Question: at which biaxial strain in the (001) plane does the minimum direct gap of SiO2 (rutile) reach 8.05 eV, within 0.02 eV? We answer it with calculations using G0W0@PBE in ABINIT 10.8.3. All structures were first relaxed with PBEsol. The calculations here then started from them. The available settings are -0.8, 0, +0.8 and +1.6 %. There are no runs at any other setting.

Starting point: 0 %, which gives 7.90 eV.

That is too low, and one run does not tell us which way to go. So a second run at −0.8 %: it gives 8.06 eV. −0.8 % gives 8.06 eV, which meets the target of 8.05 eV. That took two runs.